Calculations with rVV10 in the unnamed plane-wave code are used to find the biaxial strain in the (0001) plane at which the mean nearest-neighbour distance of BN (P6_3/mmc) comes to 1.4489 Å, to within 0.0010 Å. Calculations are available only at -1, -0.5, 0, +0.5 and +1 %.

A first calculation at 0 % yields 1.4525 Å. The value obtained so far is too high. Since stretching a crystal usually moves its atoms apart, the next setting is −0.5 %, which gives 1.4452 Å. Although 1.4489 Å lies between the results for −0.5 % and 0 %, which are adjacent among the available settings, both results lie outside the tolerance. The best available setting is therefore 0 %, with 1.4525 Å. Linear interpolation between the two gives approximately −0.25 % as the point where the target would be met.